The aim was to find the pressure at which the mean nearest-neighbour distance of TiH2 (I4/mmm) reached 1.876 Å, within 0.001 Å. This was answered with PBEsol calculations in the unnamed code. No runs were possible between or beyond the listed settings, which were 0, 2.5, 5 and 7.5 GPa.

The run at 0 GPa came first and gave 1.895 Å.

Because pressure usually brings the atoms closer together and the value so far was too high, the setting 2.5 GPa was tried next. It gave 1.886 Å.

A straight line through the last two runs reached the target at about 5.3 GPa. The nearest setting available, 5 GPa, gave 1.876 Å.

The value lay within the tolerance, which ended the search.